### Which biaxial strain in the (0001) plane gives Ag2AuSn (P3m1) the wanted volume per atom?

The question here is at which biaxial strain in the (0001) plane the volume per atom of Ag2AuSn (P3m1) reaches 18.872 Å³, within 0.010 Å³. Calculations with PBEsol in VASP answer it. Keep in mind that we can only run the calculations at 0, +0.5, +1 and +1.5 %, so the answer has to be one of those settings.

Starting at 0 %, the value is 18.816 Å³. The current result is too low, and stretching a crystal usually gives it more volume. Putting those two together, the next setting to try was +1 %. It gave 18.946 Å³.

A straight line through the last two runs reaches the target at about +0.43 %. The nearest setting available is +0.5 %, which gives 18.875 Å³. This result is within the tolerance, which ends the search.